Goal: among 11 crystals of three elements, find one with a minimum direct gap of 0.9 eV (tolerance 0.1 eV). Each candidate is calculated separately in PySCF at the LDA level. Before these calculations, all structures had been relaxed using r2SCAN.

Known mean atomic masses of the candidates:

| candidate | mean atomic mass (u) |
|---|---|
| ZrGe5Pb4 (I-4) | 128.3 |
| LaScO3 (P-6m2) | 46.4 |
| Ag3PSe4 (Pmn2_1) | 83.8 |
| HfRhP (half-Heusler) | 104.1 |
| CdPbSe2 (P3m1) | 119.4 |
| ZrPdGe (half-Heusler) | 90.1 |
| PtSnSe (P2_13) | 130.9 |
| Li2TiN2 (P-3m1) | 18.0 |
| SrAl2As2 (P6_3/mmc) | 58.3 |
| Pb5SeS4 (C2/m) | 124.3 |
| ZrSeO (half-Heusler) | 62.1 |

Among crystals of three elements, a higher mean atomic mass mostly goes with a smaller minimum direct gap, according to earlier results. The choice follows this.

Starting with ZrPdGe, the minimum direct gap comes out at 1.2 eV.

To bring the value down, CdPbSe2 is chosen (mean atomic mass 119.4 u, higher). Result: 1.4 eV.

The result for CdPbSe2 moved away from the target, against the rule of thumb. So the mean atomic mass is not all that counts. Since the value is too high, a crystal with a higher mean atomic mass is chosen next. This is PtSnSe, with 130.9 u, and it gives 0.8 eV.

This is the crystal that was looked for, so the search stops here.